The workflow calculates the effective hole mass of 13 crystals that contain zinc, one at a time. It stops when a result lies within 0.02 mₑ of 0.40 mₑ. The calculations use HSE06 in VASP 6.6.1. The table below gives the known band gap of each candidate. The values are taken from earlier calculations.

```json
[
  {"candidate": "ZnSiSbAs (C2)", "band gap (eV)": 1.1},
  {"candidate": "Zn2Ge2Sb3P (C2)", "band gap (eV)": 0.8},
  {"candidate": "ZnSiN2 (Pna2_1)", "band gap (eV)": 4.8},
  {"candidate": "MgZnCd2Te4 (Pm)", "band gap (eV)": 1.9},
  {"candidate": "ZnSiSb2 (I-42d)", "band gap (eV)": 1.2},
  {"candidate": "ZnBeS2 (Pmc2_1)", "band gap (eV)": 4.4},
  {"candidate": "ZnIn2Se2S2 (Cmm2)", "band gap (eV)": 2.0},
  {"candidate": "ZnSiBiSb (I2_12_12_1)", "band gap (eV)": 0.4},
  {"candidate": "ZnSiAs2 (I-42d)", "band gap (eV)": 1.8},
  {"candidate": "ZnIn2Se4 (P-42m)", "band gap (eV)": 1.8},
  {"candidate": "ZnBeTeSe (I-4m2)", "band gap (eV)": 2.5},
  {"candidate": "ZnS (zinc blende)", "band gap (eV)": 3.3},
  {"candidate": "Zn4Si3SnP8 (C2)", "band gap (eV)": 2.0}
]
```

Earlier results cover crystals that contain zinc. They show that a larger band gap mostly comes with a larger effective hole mass. The workflow uses this to pick candidates.

The search begins with ZnSiSbAs, which gives an effective hole mass of 0.26 mₑ. Since the value is too low, the next crystal needs a larger band gap. ZnSiAs2 has a band gap of 1.8 eV. Its calculated value is 0.21 mₑ. The result for ZnSiAs2 does not follow the rule of thumb. It lies further from the target. Other factors besides the band gap matter. Since the value is too low, the next crystal needs a larger band gap. ZnBeTeSe has a band gap of 2.5 eV. Its calculated value is 0.30 mₑ. Fitting a straight line to the last two results gives a band gap of about 3.3 eV. Of the candidates left, ZnS is closest, with 3.3 eV. It yields 0.40 mₑ. This is the crystal the search was looking for. It was found after four runs.